Finding the share of In replaced by Sc at which Al2GaInP4 (Pm) reaches a target lattice parameter c

At which share of In replaced by Sc does the lattice parameter c of Al2GaInP4 (Pm) come to 6.98 Å, within 0.01 Å? This was determined from PET-OMat-S calculations in UPET. Only the settings 0, 33.3, 66.7 and 100 % are accessible in the present set of runs.

A first calculation at 0 % results in 6.87 Å.

66.7 % was tried next, because the first run, made at the end of the range of settings, gave a value that was too low and left candidates on one side only. It gave 6.94 Å.

Because the previous step did not go far enough, the next run was at 100 %. It gives 6.97 Å.

This lies within the tolerance, and the search for 6.98 Å ended after three runs.